Of 10 films with (11-20) faces, which reaches a surface energy of 2.25 J/m², within 0.07 J/m²? Calculations with r2SCAN in the unnamed code answer this, one candidate at a time.

The table gives the mean nearest-neighbour distance of every candidate from earlier calculations.

```
candidate         crystal structure   film  mean nearest-neighbour distance (Å)
Al4CuPt(11-20)                 R-3m  4.1 Å                               2.4303
HfP(11-20)                 P6_3/mmc  9.1 Å                               2.5135
GaInP2(11-20)                  P3m1  8.0 Å                               2.3802
Y3In2N5(11-20)                 R-3m  5.2 Å                               2.1902
HfNb2VC4(11-20)                 R3m  4.7 Å                               2.1153
Cs4CdAsP(11-20)                 R3m  9.3 Å                               3.0658
InB3Sb2P2(11-20)                R3m  9.3 Å                               2.1152
YNbN2(11-20)               P6_3/mmc  4.7 Å                               2.0488
Al4Sb3As(11-20)                 R3m  6.4 Å                               2.5771
TiWC2(11-20)                  P-6m2  3.6 Å                               2.0292
```

The choice is guided by earlier results for films with (11-20) faces: a larger mean nearest-neighbour distance usually comes with a lower surface energy. Starting with GaInP2(11-20) gives a surface energy of 0.64 J/m². The value lies below the target, so TiWC2(11-20) is chosen for its smaller mean nearest-neighbour distance, 2.0292 Å. It yields 2.21 J/m². This is within the tolerance, and the search stops at this crystal after two runs.